Determination of the biaxial strain in the (0001) plane giving a set minimum direct gap for GaIn3Se3S (P3m1)

For GaIn3Se3S (P3m1), which biaxial strain in the (0001) plane gives a minimum direct gap of 1.820 eV within 0.020 eV? Calculations with PBE0@PBE in GPAW 26.7.0 decide. The crystal structures were relaxed beforehand with PBE+D3(BJ). The admissible settings are -1, -0.5, 0, +0.5 and +1 %, and no others.

At 0 %, the first run gives 1.721 eV. The value is too low. One run does not give the direction, so a second run follows at -0.5 %: 1.826 eV. The result lies within the tolerance around the target 1.820 eV. The search stops after two runs. Interpolating between the runs gives about -0.471 % for exactly 1.820 eV.